Picking one of the crystals of three elements by its effective hole mass

The task: among 11 crystals of three elements, find one whose effective hole mass is 1.83 mₑ, within 0.08 mₑ. We run GLLB-SC in GPAW for one crystal at a time. We did not relax the structures with the same method. That step was done with PBE.

Earlier calculations give the band gap of each candidate. Here they are.

```
candidate  structure  band gap (eV)
Ga3InN4           Pc           1.89
GaPSe4           I-4           2.74
HfSnO4          Cmmm           4.56
Si5Ge6Sn       P-4m2           0.59
PtSn3S8         R-3m           1.83
ZnGeO3           R3c           2.96
AgAuF4        I4/mcm           2.39
Zn2TeS         P-4m2           1.69
CaCN2           R-3m           6.63
Zn2As3I         C2/c           1.57
Ti3Bi4O12       C2/m           3.84
```

Earlier results for crystals of three elements link the two properties: a larger band gap mostly comes with a larger effective hole mass. This holds for crystals of three elements, and we use it to guide the choice. We start with Ga3InN4. The result is 0.43 mₑ. The result is too low. We move to a larger band gap and take HfSnO4 (4.56 eV). It gives 2.12 mₑ. From the last two results, a straight line points to a band gap of roughly 4.10 eV. We take Ti3Bi4O12, with 3.84 eV, as the closest. It gives 1.77 mₑ. This is the crystal we were looking for.